**Adjusting the biaxial strain in the (0001) plane to obtain a chosen volume per atom for AlCuO2 (R-3m)**

This study searches for the biaxial strain in the (0001) plane that brings the volume per atom of AlCuO2 (R-3m) to 9.922 Å³, to within 0.010 Å³, using PET-OMAD-S calculations in UPET. Runs can be performed at -0.5, 0, +0.5 and +1 %, and at no settings in between.

Starting from +1 %, the first result is 10.087 Å³. At this point the result is too high. It is known that stretching a crystal usually gives it more volume. This points the search toward 0 %, where the value is 9.921 Å³. The result lies within the tolerance, and the search is complete after two runs.